This page records a search for the biaxial strain in the (0001) plane that brings the mean nearest-neighbour distance of SrMgSe2 (R-3m) to 2.892 Å (tolerance 0.002 Å), using PBE in GPAW. I have -1.5, -0.75, 0, +0.75 and +1.5 % to choose from when setting up runs, and nothing in between.

I started at +1.5 %, which gives 2.917 Å. The result so far is too high. Since stretching a crystal usually moves its atoms apart, I moved to +0.75 %, which gives 2.906 Å. By a straight line through the two latest results the target lies at about -0.20 %. At 0 %, the closest available, I get 2.896 Å. That step went the right way but not far enough, so I went further, to -0.75 %. It gives 2.885 Å. Result of the search: no setting fits. 2.892 Å falls between the results for the neighbouring settings -0.75 % and 0 %, outside the tolerance of both. Closest is 0 % (2.896 Å). A straight line through the two results crosses the target at about -0.27 %.

I have put every run from the steps above into the following table, in the order they were made.

```
strain (%)  mean nearest-neighbour distance (Å)
1.5                                       2.917
0.75                                      2.906
0                                         2.896
-0.75                                     2.885
```